Searching crystals of space group R-3 for a given Young's modulus

The task is to find, among 9 crystals of space group R-3, one whose Young's modulus is 183.1 GPa to within 8.0 GPa. Each candidate is calculated separately with MACE-MPA-0 in MACE 0.3.16.

For each candidate the volume per atom is already known from earlier calculations:

<table>
<tr><th>candidate</th><th>volume per atom (Å³)</th></tr>
<tr><td>RbSn2As3O12</td><td>15.46</td></tr>
<tr><td>Li2TaSbO6</td><td>10.90</td></tr>
<tr><td>MgSiO3</td><td>9.04</td></tr>
<tr><td>ScInB2O6</td><td>10.61</td></tr>
<tr><td>La2ScAlO6</td><td>12.25</td></tr>
<tr><td>LaScB2Se6</td><td>25.71</td></tr>
<tr><td>Sc3AlO6</td><td>11.11</td></tr>
<tr><td>VPbB2O6</td><td>11.60</td></tr>
<tr><td>ZnPbCl6</td><td>26.20</td></tr>
</table>

The choice is guided by earlier results for crystals of space group R-3, in which a larger volume per atom mostly comes with a lower Young's modulus.

The first candidate is ZnPbCl6, with a Young's modulus of 29.2 GPa. Since the value is too low, we choose RbSn2As3O12, whose volume per atom is smaller, at 15.46 Å³. Its result is 85.8 GPa. The result is below the target. We therefore turn to a crystal with a smaller volume per atom, namely MgSiO3 (9.04 Å³), and obtain 290.9 GPa. From a straight line through the two latest results, we expect the target near a volume per atom of 12.41 Å³. The nearest remaining candidate is La2ScAlO6, with 12.25 Å³, which gives 183.9 GPa. Since this result lies within the tolerance, this crystal is the one sought.